## Finding the strain along [0001] under uniaxial stress at which Mg2Ni3P (R-3m) reaches a target mean nearest-neighbour distance

Calculations with PBE in VASP are used to find the strain along [0001] under uniaxial stress at which the mean nearest-neighbour distance of Mg2Ni3P (R-3m) equals 2.446 Å within 0.001 Å. The available settings are 0, +0.5, +1 and +1.5 %. No other setting can be run.

A first run at +1.5 % yields 2.453 Å. It is known that stretching a crystal usually moves its atoms apart. Because the current value is too high, the next run used +0.5 % and obtained 2.439 Å. A straight line through the last two runs reaches the target at about +1.00 %. The nearest available setting, +1 %, gives 2.446 Å. That result is within the tolerance, and the search stops after three runs.